# Progress report: biaxial strain in the (100) plane and the density of KLiHI (P4mm)

For KLiHI (P4mm), I want to know at which biaxial strain in the (100) plane the density equals 2.43 g/cm³ to within 0.01 g/cm³. I run GPAW 26.7.0 with PBE at a series of settings to find out. My runs are restricted to -1.5, 0, +1.5 and +3 %.

I started at 0 %, which gives 2.57 g/cm³. The value so far was too high. Since stretching a crystal usually lowers its density, I moved to +3 %, on the side this points to, and obtained 2.43 g/cm³. That result, 2.43 g/cm³ at +3 %, is close enough to 2.43 g/cm³, and the search ends here after two runs.